We search 11 crystals of three elements for one with a maximum zone-centre phonon frequency without LO shift of 165.96 cm⁻¹ to within 20.00 cm⁻¹, computing each candidate in turn with PET-OMat-S in UPET. The table lists the mean nearest-neighbour distance for every candidate, taken from previous calculations.

```
candidate,structure,mean nearest-neighbour distance (Å)
CoNiPt,P3m1,2.52
CaTaTe3,P6_3/mmc,2.97
TaSiC2,Pm,1.95
Si6GeC7,I-4m2,1.90
Fe4CoNi5,P4/mmm,2.49
CoNi2Pd,R3m,2.50
ScGaPt2,Heusler,2.78
CuAuSn8,C222,2.82
Ni2CuRu,P-6m2,2.53
MnFe2Pt3,P4/mmm,2.69
Zr4NbN5,Immm,2.27
```

Among crystals of three elements, previous calculations indicate that those with a larger mean nearest-neighbour distance tend to have a lower maximum zone-centre phonon frequency without LO shift. The search uses this trend.

1. For Ni2CuRu, the first candidate, the maximum zone-centre phonon frequency without LO shift comes out as 277.36 cm⁻¹.
2. To lower the result, the search moves to a larger mean nearest-neighbour distance with MnFe2Pt3 (2.69 Å), which gives 241.09 cm⁻¹.
3. Too high: the next candidate needs a larger mean nearest-neighbour distance. ScGaPt2, at 2.78 Å, yields 229.75 cm⁻¹.
4. The result exceeds the target. We turn to CuAuSn8, whose mean nearest-neighbour distance is larger at 2.82 Å, and obtain 150.14 cm⁻¹.

This is the crystal sought, and the search ends after four runs.